The question is at which strain along [001] under uniaxial stress the Drude plasma energy of AlRu (CsCl type) reaches 7.780 eV, within 0.005 eV. I answered it with rev-vdW-DF2 calculations in VASP. The setup allows runs at -3.6, -2.4, -1.2 and 0 % and at no other settings.

I started at −3.6 %, which gives 7.886 eV. With the first run at the limit of the range giving a value that was too high, every remaining setting lies on one side of it. Next in line was −1.2 %, which gave 7.839 eV. Since the last step helped but not enough, the next setting is 0 %, which gives 7.781 eV. This meets the target of 7.780 eV within the tolerance, and the search stops after three runs.